Finding the pressure that gives Ga2InAsP2 (P3m1) a target density

This workflow looks for the pressure that brings the density of Ga2InAsP2 (P3m1) to 5.089 g/cm³, with a tolerance of 0.020 g/cm³. The calculations use r2SCAN in VASP 6.6.1. Calculations are possible at 0, 2, 4 and 6 GPa. Settings in between these values are not covered.

A first run is made at 0 GPa. It gives 4.738 g/cm³. The next setting follows from the fact that pressure raises the density. Since the value so far is too low, the run is made at 4 GPa, and the result is 4.973 g/cm³. A straight line through the last two runs reaches the target at about 6.0 GPa. The nearest available setting is 6 GPa, which gives 5.080 g/cm³. This value matches 5.089 g/cm³ within the tolerance, which ends the search.